**Screening films with (11-20) faces for a target ionisation energy**

The goal is an ionisation energy of 5.04 eV, with a tolerance of 0.10 eV. We go through 15 films with (11-20) faces one at a time and calculate the ionisation energy with LDA in SIESTA 5.4.2. A relaxation with PBEsol precedes these calculations and supplies the crystal structures.

Earlier calculations give the band gap of each candidate, as listed below.

\begin{tabular}{lrrr}
\hline
candidate & crystal structure & film & band gap (eV) \\
\hline
TaNbAg2O6(11-20) & R-3 & 8.2 Å & 1.65 \\
LiNbS3(11-20) & R-3 & 9.2 Å & 0.77 \\
InAlN2(11-20) & R3m & 5.0 Å & 0.54 \\
GaInP2(11-20) & P3m1 & 8.0 Å & 1.62 \\
ZnSiN2(11-20) & R3m & 9.2 Å & 1.32 \\
Ga4InP5(11-20) & R3m & 3.9 Å & 1.78 \\
In3Sb2As(11-20) & P3m1 & 6.8 Å & 0.25 \\
YCuTe2(11-20) & P3m1 & 8.6 Å & 1.10 \\
BaSrZnAs2(11-20) & P3m1 & 8.7 Å & 0.85 \\
InN(11-20) & wurtzite & 3.5 Å & 1.25 \\
AlGaIn2Sb4(11-20) & P3m1 & 6.7 Å & 0.56 \\
Li4CuAuSb2(11-20) & R3m & 11.3 Å & 0.24 \\
In5As3P2(11-20) & R3m & 8.5 Å & 1.06 \\
In3SbAs2(11-20) & P3m1 & 6.6 Å & 0.32 \\
ZnHgS2(11-20) & P3m1 & 5.9 Å & 2.10 \\
\hline
\end{tabular}

For films with (11-20) faces, earlier results indicate that the band gap and the ionisation energy mostly rise together. The search therefore picks candidates by their band gap.

First, we calculate In3Sb2As(11-20) and obtain 4.82 eV. Since the value is too low, the next choice is In3SbAs2(11-20), with a larger band gap of 0.32 eV. The calculation returns 4.93 eV. The result lies below the target. We move to a larger band gap and take AlGaIn2Sb4(11-20) (0.56 eV), which yields 5.02 eV. This meets the target of 5.04 eV, and the search stops after three runs.